# Selecting from crystals of space group P4/mmm that contain carbon by their densities of states near the Fermi level

Calculations with revTPSS, carried out in VASP for one candidate after another, are used to find which of 9 crystals of space group P4/mmm that contain carbon has a density of states near the Fermi level of 0.51 states/eV per atom within 0.02 states/eV per atom. Each candidate has a mean nearest-neighbour distance known from earlier calculations. These values appear in the following table.

```
candidate  mean nearest-neighbour distance (Å)
TaNbC2                                    2.23
HfTiC2                                    2.24
Mn2FeSnC                                  2.08
Hf2CN                                     2.28
FeRe2SnC                                  2.16
HfNbC2                                    2.26
TiNbC2                                    2.19
ZrNbC2                                    2.28
ZrTiCN                                    2.22
```

Within crystals of space group P4/mmm that contain carbon, earlier results show the density of states near the Fermi level mostly falling as the mean nearest-neighbour distance rises, so that a larger mean nearest-neighbour distance points to a lower density of states near the Fermi level. This guides the selection.

The search starts with ZrTiCN. Its density of states near the Fermi level is 0.32 states/eV per atom.

This is too low, so a crystal with a smaller mean nearest-neighbour distance comes next: FeRe2SnC, with 2.16 Å. It gives 0.70 states/eV per atom.

According to a straight line through the two most recent results, the target corresponds to a mean nearest-neighbour distance of about 2.19 Å. Of the crystals not yet calculated, TiNbC2, with 2.19 Å, lies nearest, and it gives 0.32 states/eV per atom.

No further candidate remains whose mean nearest-neighbour distance lies between 2.16 Å and 2.19 Å, the range in which the results so far and the rule of the search locate a crystal with 0.51 states/eV per atom. The best approach to it was made by FeRe2SnC, at 0.70 states/eV per atom, and the search is concluded.